## Finding the strain along [111] under uniaxial stress that sets the mean nearest-neighbour distance of SrLaTiFeO6 (F-43m)

The target is a mean nearest-neighbour distance of 2.044 Å for SrLaTiFeO6 (F-43m), with a tolerance of 0.001 Å. The strain along [111] under uniaxial stress is varied, and each setting is calculated with PBEsol in VASP. Only the values -1.5, -0.75, 0 and +0.75 % can be sampled in the calculations.

The starting point is 0 %. It gives 2.053 Å. The value so far is too high. We know that stretching a crystal usually moves its atoms apart. The next run therefore used -0.75 %. It gave 2.049 Å.

A straight line through the last two runs reaches the target at about -1.69 %. The nearest available setting is -1.5 %, which gives 2.044 Å. The value is within the tolerance. No further runs are needed. The search took three runs.